Using CP2K with rev-vdW-DF2, I determine at which pressure the minimum direct gap of GePbCO6 (P2) is 0.954 eV, to within 0.010 eV. The geometries had been relaxed with PBE before I ran these calculations. My calculations are restricted to the settings 0, 2.5, 5 and 7.5 GPa, so I cannot evaluate any value in between.

The first run, at 0 GPa, gives 1.147 eV. 5 GPa is my second choice: the first run sat at one end of the available settings and returned a value that was too high, so the remaining options all lie on one side. The run with 5 GPa gives 1.066 eV. The direction was right, but the step too short. At 7.5 GPa, further on, the result is 0.947 eV. The run at 7.5 GPa, with 0.947 eV, meets the target of 0.954 eV. The search is finished after three runs. Interpolating the results, exactly 0.954 eV corresponds to about 7.35 GPa.